Candidates: 13 crystals that contain aluminium. Target minimum direct gap 1.12 eV ± 0.09 eV. One calculation per candidate, r2SCAN, Quantum ESPRESSO. Relaxation was done separately, with PBE+D3(BJ).

Mean atomic mass of each candidate, already known:

| candidate | structure | mean atomic mass (u) |
|---|---|---|
| AlBN2 | P3m1 | 16.5 |
| AlB3N4 | Pmm2 | 14.4 |
| AlB7N8 | Amm2 | 13.4 |
| AlBP2 | P-6m2 | 24.9 |
| AlB3N4 | C2/m | 14.4 |
| Al2PN | P-6m2 | 24.7 |
| AlBPN | P-6m2 | 20.7 |
| AlBN2 | P-3m1 | 16.5 |
| AlB5N6 | P-62m | 13.8 |
| AlB3PN3 | Pmm2 | 16.6 |
| AlCuCl2F2 | P4mm | 33.2 |
| AlB5N6 | P-6m2 | 13.8 |
| AlB5P3N3 | Cm | 18.0 |

Previous results for crystals that contain aluminium: higher mean atomic mass, mostly smaller minimum direct gap. Used to order the candidates. Run 1, AlB3N4 (Pmm2): minimum direct gap 3.32 eV. Above target, so higher mean atomic mass next: AlBP2, mean atomic mass 24.9 u, gives 1.15 eV. This is the crystal sought. Search closed.